The maximum zone-centre phonon frequency without LO shift of Ge (P4_32_12) depends on the strain along [110] under uniaxial stress. We look for the setting that gives 218.4 cm⁻¹, within 0.5 cm⁻¹. Each run uses GFN1-xTB in tblite 0.8.0. We can run the calculation only at -1.2, 0, +1.2 and +2.4 %.

At 0 % the calculation gives 215.5 cm⁻¹. The result lies too low. A single run cannot show the trend. We test +1.2 % and get 212.3 cm⁻¹. The last two runs give a linear estimate of about −1.1 %. We choose −1.2 %, the closest setting, and find 218.4 cm⁻¹. We are within the tolerance now, and the search stops after three runs.